# Finding the biaxial strain in the (100) plane that gives HfTiNi2Sn2 (Pmn2_1) a wanted mean nearest-neighbour distance

Question: what biaxial strain in the (100) plane gives HfTiNi2Sn2 (Pmn2_1) a mean nearest-neighbour distance of 2.6003 Å, within 0.0020 Å? Runs at several settings with PBE in GPAW answer it. The available settings are 0, +1.5, +3 and +4.5 %. Runs at other values are not possible.

Run 1 is at 0 %. It gives 2.5742 Å. Current value: too low. Because stretching a crystal usually moves its atoms apart, the search moves toward +1.5 %. Result: 2.6013 Å.

Since this lies within the tolerance, the setting is accepted and the search ends. Exactly 2.6003 Å would correspond to about +1.44 %, interpolated between the runs.